## Finding the biaxial strain in the (100) plane at which Si7Sn (Pm) reaches a target maximum zone-centre phonon frequency without LO shift

We determine at what biaxial strain in the (100) plane the maximum zone-centre phonon frequency without LO shift of Si7Sn (Pm) comes to 459.32 cm⁻¹ within a tolerance of 1.00 cm⁻¹. The calculations are carried out with GFN1-xTB in tblite. Only the settings -0.75, 0, +0.75 and +1.5 % are admissible in the runs, which means that the search proceeds over these values alone.

The first run, at 0 %, gives 466.65 cm⁻¹. This value is too high, and since a single run does not show which way to go, a second run is made at +1.5 %. It gives 452.03 cm⁻¹.

A linear estimate based on the two latest runs puts the target near +0.75 %. Running at +0.75 %, the nearest available setting, we obtain 459.33 cm⁻¹. That is close enough to the target, so the search stops at this point, having taken three runs.